### Li2O (antifluorite): adjusting strain along [001] under uniaxial stress to obtain a required mean nearest-neighbour distance

For Li2O (antifluorite), the question is which strain along [001] under uniaxial stress yields a mean nearest-neighbour distance of 2.014 Å, within 0.001 Å. The answer is sought through BLYP calculations performed with VASP. Calculations are available only at the following settings: 0, +1.5, +3 and +4.5 %.

Starting at +3 %, the value obtained is 2.031 Å. At this stage the result is too high. It is known that stretching a crystal usually moves its atoms apart. The search therefore moves to +1.5 %, where the value is 2.022 Å. A linear estimate from the last two results places the target near +0.2 %. At 0 %, the closest setting available, the value is 2.013 Å. With this result inside the tolerance, the search stops.

Table of all runs, listed in the order of execution:

\begin{tabular}{lr}
\hline
strain (\%) & mean nearest-neighbour distance (Å) \\
\hline
3 & 2.031 \\
1.5 & 2.022 \\
0 & 2.013 \\
\hline
\end{tabular}